This section locates, by PET-OMat-S calculations in UPET 0.3.1, the biaxial strain in the (001) plane for which the in-plane stress of NiPdRh4S8 (F-43m) equals 1.974 GPa within 0.300 GPa. Calculations are available only at -2.4, -1.2, +1.2 and +2.4 %.

Starting at −1.2 %, we obtain −1.702 GPa. The value so far is too low. Since more stretching needs more tensile stress, the next run used +2.4 %, which gave 2.829 GPa. A straight line through the two most recent points meets the target near +1.7 %. The run at +1.2 %, the nearest possible setting, yields 1.480 GPa. Neither +1.2 % nor +2.4 % reaches 1.974 GPa within the tolerance, although the two neighbouring settings bracket it. A linear fit through both results gives about +1.6 %. The best available setting is +1.2 %, with 1.480 GPa.